The target is a minimum direct gap of 0.53 eV for MgWS4 (P2/c), with a tolerance of 0.01 eV. The setting to be varied is the biaxial strain in the (100) plane. All runs use HSE06 in the unnamed plane-wave code. The choice of setting is limited. A run can be made at -4.5, -3, -1.5 and 0 % only.

We begin at -4.5 %. The result is 0.63 eV.

The value from the first run is too high. That run used the outermost setting, so nothing lies further in that direction. We therefore turn to -1.5 %, and obtain 0.53 eV. This is within the tolerance. No further run is needed.